At which biaxial strain in the (0001) plane does the density of NiS (NiAs type) reach 5.655 g/cm³, within 0.010 g/cm³? I ran MACE-MPA-0 calculations in MACE to find out. The runs are limited to the following settings: -1, 0, +1 and +2 %.

First run at 0 %: 5.595 g/cm³. Stretching a crystal usually lowers its density. Given that the value is too low, −1 % is the sensible next setting, and it gives 5.659 g/cm³. That is within the tolerance, so the search stops here. An interpolation between runs puts exactly 5.655 g/cm³ at about −0.94 %.